## Determination of the biaxial strain in the (100) plane at which Ba3ZrTi2O9 (P4/mmm) attains a target mean nearest-neighbour distance

The biaxial strain in the (100) plane at which the mean nearest-neighbour distance of Ba3ZrTi2O9 (P4/mmm) reaches 2.1656 Å, within 0.0030 Å, was sought by calculations at the PBEsol level with the unnamed code. Only the settings -3, -1.5, 0, +1.5 and +3 % can be used for the runs.

A first calculation was made at 0 %, yielding 2.1564 Å.

So far the result is too low. It is known that stretching a crystal usually moves its atoms apart. Accordingly, +1.5 % is chosen as the next setting, and 2.1672 Å is obtained.

The tolerance is met, and the search is concluded with two runs in total.

An exact value of 2.1656 Å would, by interpolation between the runs, correspond to about +1.28 %.